The aim is to find, among 14 crystals that contain tungsten, one with a formation energy of −0.702 eV/atom, to within 0.030 eV/atom. The formation energy is calculated with PBE+D3(BJ) in GPAW, one candidate at a time. Earlier calculations supply the volume per atom for the candidates, tabulated here.

| candidate | structure | volume per atom (Å³) |
|---|---|---|
| ReWTe2Se2 | P-6m2 | 22.12 |
| W3MoSe6S2 | Pm | 19.14 |
| W2Mo2Te5S3 | Pm | 21.86 |
| NbWSeS3 | Pmm2 | 18.62 |
| VW3S8 | Pmm2 | 17.11 |
| W4Te7Se | Pm | 23.99 |
| TaReW2Se8 | P-6m2 | 20.11 |
| WSeS | R3m | 18.48 |
| NbWMo2Se8 | Pmm2 | 19.97 |
| WTeSe | P6_3mc | 21.80 |
| TiWSe4 | P-6m2 | 20.36 |
| VW2MoSe8 | P3m1 | 19.62 |
| Ti2W2Se5S3 | P3m1 | 19.39 |
| TaW2MoS8 | P-6m2 | 17.69 |

The choice is guided by earlier results for crystals that contain tungsten: where the volume per atom is larger, the formation energy is mostly higher too. A first calculation, for TaW2MoS8, gives −1.021 eV/atom. The last result is too low, so a crystal with a larger volume per atom comes next: VW2MoSe8, at 19.62 Å³. It gives −0.626 eV/atom. A linear estimate from the last two results places the target near a volume per atom of 19.25 Å³. The closest remaining candidate is W3MoSe6S2, at 19.14 Å³, which gives −0.688 eV/atom. The result is close enough to the target, and the search among crystals stops here.